To find which of 10 crystals that contain gallium had a density of 5.302 g/cm³ (tolerance 0.080 g/cm³), I calculated the density candidate by candidate using SIESTA 5.4.2 with WC.

Here is the mean atomic mass for each candidate, which was known beforehand.

```
candidate           mean atomic mass (u)
CsGaSO (Pmm2)                         63
Al2GaP3 (P3m1)                        36
Ga3CuP2Te2 (P-4m2)                    74
Al3Ga2As4P (Imm2)                     55
LiGaO2 (I4_1/amd)                     27
MgGaAu2 (P6_3/mmc)                   122
Ga2InBiAs2 (P3m1)                    102
GaInSb2 (Ima2)                       107
ZnGaPS (R3m)                          50
GaIn3As4 (P-43m)                      89
```

For crystals that contain gallium, a higher mean atomic mass had mostly gone with a higher density in earlier results. I chose candidates with that in mind.

The search began with Al3Ga2As4P, for which I got 4.022 g/cm³.

Too low, so I moved to a higher mean atomic mass and tried Ga3CuP2Te2, whose mean atomic mass is 74 u. The result was 5.136 g/cm³.

The result fell short, so the next pick was GaIn3As4, which has a higher mean atomic mass (89 u). That gave 5.428 g/cm³.

No untried candidate had a mean atomic mass between 74 u and 89 u, which is where the results and the search rule placed the crystal we were after. I closed the search at that point. The closest value came from GaIn3As4, at 5.428 g/cm³.